This section asks one question. What pressure gives HfSi3Ge2C2 (P3m1) a mean nearest-neighbour distance of 2.099 Å, within 0.002 Å? Runs with PBE in GPAW settle it. The calculations can be done at 0, 3, 6 and 12 GPa only.

A first run at 0 GPa gives 2.125 Å.

The value so far is too high. It is known that pressure usually brings the atoms closer together. The next run therefore used 3 GPa and gave 2.111 Å.

The last two runs define a straight line. It meets the target near 5.6 GPa. The nearest setting we can use is 6 GPa, which gives 2.098 Å.

This meets the target of 2.099 Å within the tolerance. The search ends after three runs.